To see where the density of Rb3Sb (P6_3/mmc) comes to 7.3 g/cm³ within 0.3 g/cm³, I varied the pressure and calculated each case with PBEsol in the unnamed plane-wave code. Any run I do has to be at one of -1, 0, 50, 75 and 100 GPa, as no other settings are possible.

The first calculation was at 0 GPa. It came out at 3.3 g/cm³. The value so far was too low. Since pressure raises the density, I knew which side to go to, and the next run at 50 GPa gave 7.5 g/cm³. This is close enough to 7.3 g/cm³, and the search ended with that run. Interpolating between the runs, exactly 7.3 g/cm³ would be reached at about 47.62 GPa.